## Finding a wanted effective hole mass among crystals of space group Amm2

Among 9 crystals of space group Amm2, one with an effective hole mass of 1.484 mₑ is sought. The tolerance is 0.050 mₑ. Candidates are calculated one after the other with r2SCAN in the unnamed code.

Each candidate already has a calculated band gap. The values are as follows.

| candidate | band gap (eV) |
|---|---|
| MgZnCd2Se4 | 1.568 |
| HfTi3O8 | 3.293 |
| NbGaPb2O6 | 2.553 |
| SrHf2PbO6 | 4.066 |
| YScInN3 | 1.406 |
| GaInAs2 | 0.336 |
| NbInPb2O6 | 3.325 |
| NbAlPb2O6 | 2.365 |
| Sc6Al3GaN10 | 0.729 |

Earlier results for crystals of space group Amm2 show a trend. Those with a larger band gap mostly have a larger effective hole mass. This guides the choice. The rule applies only to crystals of space group Amm2.

MgZnCd2Se4 is calculated first. Its effective hole mass is 0.322 mₑ. This lies below the target. The search moves to a larger band gap. The candidate is SrHf2PbO6 (4.066 eV), and it gives 1.496 mₑ. This is the crystal sought. The search is complete.